## Strain normal to the plane of Cu2ZnSnSe4 (I-42m) as a function of biaxial strain in the (001) plane

This search looks for the biaxial strain in the (001) plane at which the strain normal to the plane of Cu2ZnSnSe4 (I-42m) comes to -1.0 %, to within 0.2 %. PBEsol calculations, run in VASP. The available settings are -1.6, -0.8, +0.8 and +1.6 %, and no others can be run.

At -1.6 % the result is 2.0 %. Current result: too high. Because a crystal that is stretched in a plane usually gets thinner across it, -0.8 % is the setting to try next. The run gives 1.0 %. The last two runs put the target at about +0.80 % on a straight line. The closest setting, +0.8 %, gives -1.0 %. That meets the target of -1.0 % within tolerance. Search closed after three runs.